The goal is a defect formation energy of 4.77 eV, to within 0.50 eV, among 14 aluminium vacancies. Candidates are calculated one after another with r2SCAN in the unnamed plane-wave code.

For every candidate, the outward shift of the neighbours is already available from previous calculations and is listed below.

```
candidate,crystal structure,defect,mean outward shift of neighbours (Å)
TiTaAl2,P4/mmm,"Al vacancy, cell of 31 atoms",-0.02
ZrAl3,I4/mmm,"Al vacancy (site 1 of 3), cell of 39 atoms",-0.02
LaYAl2O6,R32,"Al vacancy, cell of 39 atoms",0.14
LaYAl6,P-6m2,"Al vacancy (site 1 of 2), cell of 47 atoms",-0.01
Al6Sb3AsP2,Pmm2,"Al vacancy (site 1 of 6), cell of 23 atoms",0.08
Al2O3,R3m,"Al vacancy (5-fold site), cell of 34 atoms",0.06
NbAl6W,P4/mmm,"Al vacancy (next to 8 Al, 2 Nb and 2 W), cell of 31 atoms",-0.05
Al2Ga2SnO8,C2/m,"Al vacancy, cell of 38 atoms",0.15
TiAl2,Cmmm,"Al vacancy (site 3 of 3), cell of 35 atoms",-0.01
Al3Ru2,I4/mmm,"Al vacancy (next to 6 Al and 8 Ru), cell of 44 atoms",-0.01
La2MgZn3Al4,P-4m2,"Al vacancy (site 3 of 3), cell of 29 atoms",-0.16
AlN,wurtzite,"Al vacancy, cell of 47 atoms",0.19
Sc3Al2InN6,P3m1,"Al vacancy (site 2 of 2), cell of 47 atoms",0.13
Nb2AlC,P6_3/mmc,"Al vacancy, cell of 31 atoms",-0.01
```

The outward shift of the neighbours serves as a guide here, since earlier results for aluminium vacancies show that a larger outward shift of the neighbours mostly comes with a higher defect formation energy. The first candidate is the Al vacancy in Al2Ga2SnO8, with a defect formation energy of 13.13 eV. Too high, so next comes a crystal with a smaller outward shift of the neighbours: the Al vacancy in TiTaAl2, at −0.02 Å. It gives 3.14 eV. Since that is too low, the Al vacancy in LaYAl6, with a larger outward shift of the neighbours of −0.01 Å, is next. Result: 1.66 eV. The Al vacancy in LaYAl6 breaks the rule of thumb: its result lies further from the target, so more than the outward shift of the neighbours plays a part. Since that is too low, the Al vacancy in Al2O3, with a larger outward shift of the neighbours of 0.06 Å, is next. Result: 4.05 eV. Linear estimate: outward shift of the neighbours ≈ 0.08 Å. Closest remaining candidate: the Al vacancy in Al6Sb3AsP2, at 0.08 Å. Result: 4.70 eV. This crystal is the one sought, and the search ends here.